The aim is to find, among 12 crystals with the half-Heusler structure that contain carbon, one with a density of 8.96 g/cm³, to within 0.20 g/cm³. The density is calculated with PBEsol in VASP, one candidate at a time.

The mean atomic mass of each candidate is already known and is listed below.

| candidate | mean atomic mass (u) |
|---|---|
| GaCuC | 48 |
| PdSiC | 49 |
| NiSnC | 63 |
| LiInC | 45 |
| NiPbC | 93 |
| CoSiC | 33 |
| ZnAlC | 35 |
| LiTlC | 74 |
| LiGaC | 30 |
| PtSiC | 78 |
| AlInC | 51 |
| CuSiC | 35 |

In crystals with the half-Heusler structure that contain carbon, as earlier results show, a higher density mostly accompanies a higher mean atomic mass. The search uses this as a guide. Starting with PdSiC, the calculated density is 6.22 g/cm³. Below target. Next is LiTlC, whose mean atomic mass is higher, at 74 u. It returns 8.84 g/cm³. Close enough to 8.96 g/cm³, so this crystal is the one looked for.